# Finding the biaxial strain in the (0001) plane that gives CsBiF6 (R-3) the desired strain normal to the plane

This section follows a search for the biaxial strain in the (0001) plane that brings the strain normal to the plane of CsBiF6 (R-3) to 0.148 %, with a tolerance of 0.030 %, based on PET-OMat-S runs in UPET. Runs are available at -1, -0.5, +0.5 and +1 % and at no other settings, which means the setting in question can only be one of these.

The search begins at +0.5 %, where the result is −0.104 %. It is known that a crystal that is stretched in a plane usually gets thinner across it. With the current value too low, this pointed the search toward −1 %, and the run there gave 0.302 %. From a straight line through the last two runs, the target should be reached at about −0.43 %. The next run is therefore made at −0.5 %, the nearest setting available, and gives 0.152 %. This lies within the tolerance, so the search ends here after three runs.

The following table gathers these runs, ordered as they were performed.

```
strain (%),normal strain (%)
0.5,-0.104
-1,0.302
-0.5,0.152
```